Screening crystals of space group P-6m2 for a given maximum zone-centre phonon frequency without LO shift

Target: maximum zone-centre phonon frequency without LO shift = 315.34 cm⁻¹ ± 20.00 cm⁻¹. Candidates: 11 crystals of space group P-6m2. Method: PET-OMat-S in UPET, one candidate per run.

The table lists the bulk modulus of each candidate as obtained in earlier calculations.

```
candidate  bulk modulus (GPa)
Na3I2Br                 16.03
Cr2WN3                 223.97
Ni2AsP                 149.85
LiLaAg                  36.57
W4MoN5                 358.90
NiCu11                 148.03
Sr2AgAuP2               60.40
TiNb2CN2               272.86
Ti6GaSn                113.76
TiTa8AlC6              226.11
LiY2ZnIn2               52.37
```

Rule from earlier results, limited to crystals of space group P-6m2: a higher bulk modulus mostly goes with a higher maximum zone-centre phonon frequency without LO shift. This rule guides the choice.

Calculation begins with Ti6GaSn, which gives 266.26 cm⁻¹.

Too low. Next: NiCu11, with a higher bulk modulus (148.03 GPa). Result: 265.54 cm⁻¹.

The result for NiCu11 does not follow the rule of thumb and moves away from the target. The bulk modulus alone does not govern the outcome. The search continues. Since the value lies below the target, Ni2AsP is chosen for its higher bulk modulus of 149.85 GPa. It yields 300.81 cm⁻¹.

This crystal is the one sought, and the search ends after three runs.